**A survey of crystals that contain magnesium in search of a wanted effective hole mass**

Suppose we need a crystal with an effective hole mass of 1.595 mₑ, within 0.080 mₑ, from a set of 10 crystals that contain magnesium. Calculations with PBEsol in Quantum ESPRESSO 7.5 are done for one candidate after another. Earlier calculations provide the band gap of each candidate, and we list these values here.

| candidate | structure | band gap (eV) |
|---|---|---|
| MgZn3Se4 | I-42m | 1.53 |
| MgPbSe2 | R-3m | 0.65 |
| MgTiAlInN4 | P3m1 | 0.38 |
| LiMg4B3N6 | Im-3m | 1.27 |
| MgZn6HgS8 | P3m1 | 1.07 |
| Mg2Sn2SeS3 | Cm | 0.72 |
| MgZnSi2O6 | C2/c | 4.05 |
| Mg2SiGeN4 | Pc | 3.41 |
| MgHfB2O6 | R-3 | 4.99 |
| MgCdHgS3 | P3m1 | 0.65 |

The choice is guided by a trend seen in earlier results for crystals that contain magnesium: a larger band gap mostly comes with a larger effective hole mass. The search opens with MgCdHgS3, whose effective hole mass is 0.247 mₑ. The value lies below the target, so the next candidate should have a larger band gap. We choose LiMg4B3N6 (1.27 eV) and obtain 1.132 mₑ. From a linear estimate based on the last two candidates, a band gap of about 1.59 eV should meet the target. The nearest remaining crystal is MgZn3Se4, with 1.53 eV, and its result is 0.279 mₑ. The result for MgZn3Se4 moved away from the target, against the rule of thumb, so the band gap is evidently not all that matters. Being below the target, this points to a larger band gap, so we try Mg2SiGeN4 at 3.41 eV. It yields 1.648 mₑ. This is the crystal that was sought, so the search ends here.